For BaCd (CsCl type), the share of Cd replaced by Zn giving a density of 5.60 g/cm³ within 0.02 g/cm³ is sought by calculation (PBEsol, Quantum ESPRESSO). Settings that can be run are limited to 0, 33.3, 66.7 and 100 %.

Starting at 0 %, the result is 5.79 g/cm³.

The starting setting was the end of the available range, and its value was too high. The search can move in one direction only. Next: 33.3 %, giving 5.61 g/cm³. That meets the target 5.60 g/cm³ within tolerance. Search stopped after two runs.